**Selecting from films that contain indium by band gap**

Among 11 films that contain indium, one with a band gap of 0.47 eV, within 0.05 eV, is sought. Candidates are calculated one at a time with PBE in the unnamed plane-wave code. Earlier calculations give the mean nearest-neighbour distance of each candidate:

```
candidate         crystal structure                    film  mean nearest-neighbour distance (Å)
GaIn3N4(010)                     Cm                   3.5 Å                                 1.96
Mg3ZnIn2(010)                 P-62m                  14.9 Å                                 2.99
ScInN2(11-20)                  R-3m                  11.5 Å                                 2.20
In4Sb2AsP(11-20)                  –  8 Å, As at the surface                                 2.80
GaInSb2(11-20)                  R3m                  11.4 Å                                 2.73
TaInO4(001)                    P2/c                  10.4 Å                                 1.95
AlGaInBSb4(010)                  Cm                   8.5 Å                                 2.50
GaIn3As4(11-20)                 R3m                   8.6 Å                                 2.59
In4SbAs3(11-20)                P3m1                  11.1 Å                                 2.68
In2CO(11-20)                   P3m1                   3.7 Å                                 2.11
AlGaInAs3(010)                 Imm2                   4.2 Å                                 2.46
```

Among films that contain indium, a larger mean nearest-neighbour distance mostly goes with lower values of band gap, according to earlier results. The search uses this.

1. The first candidate is AlGaInAs3(010), with a band gap of 1.35 eV.
2. This is above the target. A candidate with a larger mean nearest-neighbour distance should help, and In4Sb2AsP(11-20) has one, at 2.80 Å. Its result is 0.00 eV.
3. Through the last two results, a straight line meets the target near a mean nearest-neighbour distance of 2.68 Å. In4SbAs3(11-20), with 2.68 Å, is closest of those left and gives 0.59 eV.
4. The last two results, joined by a straight line, suggest a mean nearest-neighbour distance of about 2.70 Å. Among the rest, GaInSb2(11-20) (2.73 Å) is nearest. It gives 0.46 eV.

This is the crystal that was looked for, and the search ends.